Suppose we need a crystal with a mean nearest-neighbour distance of 2.7275 Å, within 0.0100 Å, and we have 15 crystals that contain germanium to choose from. The mean nearest-neighbour distance is calculated with LDA in VASP, one candidate at a time.

The table below gives the mean atomic mass of each candidate, a value we already know before the search begins.

```
candidate       structure  mean atomic mass (u)
V3Ge                Pm-3n                    56
Si2Ge                Imma                    43
Si2Ge               I-4m2                    43
Ge3As4              P-43m                    74
LaNi2Ge2           I4/mmm                    80
Ge3Sn2TeSe4          I4mm                    90
SrRhGe3              I4mm                    82
GeBiSbS4            I-4m2                    76
SiGe                 Pmma                    50
ZrHfSiGe             Pmm2                    93
WMoSi3Ge             P4mm                    73
NiGe               P6/mmm                    66
WSiGeO6                P2                    42
Mg2Ge        antifluorite                    40
YGe2               P6/mmm                    78
```

A helpful pattern comes from earlier results for crystals that contain germanium: when the mean atomic mass is higher, the mean nearest-neighbour distance is mostly larger too. We use this to decide where to look.

To get started, we calculate NiGe and obtain 2.4065 Å. This is too low, so we next try a crystal with a higher mean atomic mass: Ge3Sn2TeSe4, whose mean atomic mass is 90 u. It gives 2.7205 Å. With this result we have found the crystal we were after, and no further calculations are needed. In total, the search for 2.7275 Å took two runs.